To find the biaxial strain in the (100) plane that brings the mean nearest-neighbour distance of BaMn2Bi2 (I4/mmm) to 2.9504 Å (tolerance 0.0020 Å), we ran a series of PBEsol calculations in VASP. Only the settings 0, +1.2, +2.4 and +3.6 % are accessible in the present set of runs.

Our initial setting of 0 % gives 2.9261 Å. At this stage the result was too low. It is known that stretching a crystal usually moves its atoms apart, so +1.2 % was chosen next, giving 2.9363 Å. From a straight line through the two most recent points, the target lies at roughly +2.9 %. At +2.4 %, the closest setting available, we obtain 2.9466 Å. Moving further in the same direction, to +3.6 %, yields 2.9572 Å. Linear interpolation between the results for the adjacent settings +2.4 % and +3.6 % reaches the target of 2.9504 Å at about +2.8 %, but no available setting lies there. Both results fall outside the tolerance, and the closer one, 2.9466 Å, belongs to +2.4 %.